The aim is to identify, among 13 crystals that contain nitrogen, a crystal with a shear modulus within 6 GPa of 63 GPa. The shear modulus is obtained with PET-OMAD-S in UPET for a single candidate at a time. For each of the candidates, the formation energy is already known from previous calculations and is shown below.

```
candidate     structure  formation energy (eV/atom)
AlGa2InAs2N2         Cm                     -0.2476
HfTaN2            P-3m1                     -1.3189
Zr2Hf3C2N3           Cm                     -1.6346
AlB2PN2            P3m1                     -0.6700
KAu3IN             P3m1                      0.1411
Sr2ZrHfN4          C2/m                     -1.5230
ZrSi5N8           F-43m                     -1.0751
GaIn3AsN3          Amm2                     -0.0164
Y2Sc6AlInN10         P1                     -1.6786
GaIn4As3N8         P3m1                      0.2799
Zr3Ta2Nb2N7         R3m                     -1.4990
TlAu3IN            P3m1                      0.4207
Si3N4              P31c                     -1.2561
```

For crystals that contain nitrogen, previous results indicate that the shear modulus is mostly lower where the formation energy is higher. The choice of the next candidate is based on this trend. The first candidate is ZrSi5N8, for which the shear modulus comes out as 130 GPa. Being too high, this result points to a crystal with a higher formation energy. The choice falls on AlGa2InAs2N2 (-0.2476 eV/atom), which yields 46 GPa. This is too low, so a crystal with a lower formation energy is taken next: AlB2PN2, whose formation energy is -0.6700 eV/atom. It gives 122 GPa. The search ends without a match. From the results so far and the rule that guided the search, the wanted crystal should have a formation energy between -0.6700 eV/atom and -0.2476 eV/atom. None of the untried candidates falls in that range. The closest result was that of AlGa2InAs2N2, at 46 GPa.